For In2O3 (R-3c), we look for the share of In replaced by Y that brings the band gap to 2.91 eV, within 0.10 eV. Each setting is calculated with r2SCAN, using the unnamed code. The available settings are 0, 25, 50, 75 and 100 %. Runs at other values are not possible.

The first run, at 100 %, gives 5.06 eV. Next run: 75 %, which gives 4.26 eV. It was chosen because the first run used a setting at one end of the range and gave too high a value, so all remaining candidates lie on one side. A straight line through the last two runs reaches the target at about 33 %. The nearest available setting is 25 %, which gives 2.60 eV. With the target between the values at 25 % and 75 %, the next calculation is at 50 %. It gives 3.30 eV. Settings 25 % and 50 % are neighbours, and their results bracket 2.91 eV. Neither is close enough. The nearest result comes from 25 % (2.60 eV). Linear interpolation puts the target near 36 %.

The table below lists all runs described above, in the order in which they were made.

```
share replaced (%),band gap (eV)
100,5.06
75,4.26
25,2.60
50,3.30
```